We want to find the pressure at which Ag (hcp) has a volume per atom of 16.853 Å³, to within 0.030 Å³, using r2SCAN in the unnamed code. Because runs can only be done at 0, 1.5, 3 and 4.5 GPa, the question has to be settled at one of these settings.

The search begins at 0 GPa, where the value is 17.295 Å³. Our current value is too high. Physics points the way here: pressure lowers the volume per atom. Following that, we moved to 3 GPa and obtained 16.835 Å³. With that, the result sits within the tolerance of the target, and the search closes after two runs. An interpolation between the runs places the exact value of 16.853 Å³ at about 2.88 GPa.